The task is to identify which of 8 crystals with the fluorite structure has a Young's modulus within 7.00 GPa of 36.31 GPa, calculating the Young's modulus with PET-MAD-S 1.6 in UPET for one candidate at a time.

Earlier calculations already provide the volume per atom for each candidate. These values are:

```json
[
  {"candidate": "CaH2", "volume per atom (Å³)": 13.0},
  {"candidate": "LuH2", "volume per atom (Å³)": 10.3},
  {"candidate": "BaI2", "volume per atom (Å³)": 47.6},
  {"candidate": "TiO2", "volume per atom (Å³)": 9.2},
  {"candidate": "BaF2", "volume per atom (Å³)": 19.8},
  {"candidate": "BaBr2", "volume per atom (Å³)": 38.4},
  {"candidate": "CaCl2", "volume per atom (Å³)": 25.1},
  {"candidate": "BaCl2", "volume per atom (Å³)": 32.9}
]
```

Earlier results for crystals with the fluorite structure show that those with a larger volume per atom mostly have a lower Young's modulus. This guides the choice of candidates. We start with BaBr2: 26.86 GPa. Below target, so the search moves to BaCl2, with a smaller volume per atom (32.9 Å³), and obtains 33.00 GPa. This crystal fits the requirement within the tolerance, which completes the search after two runs.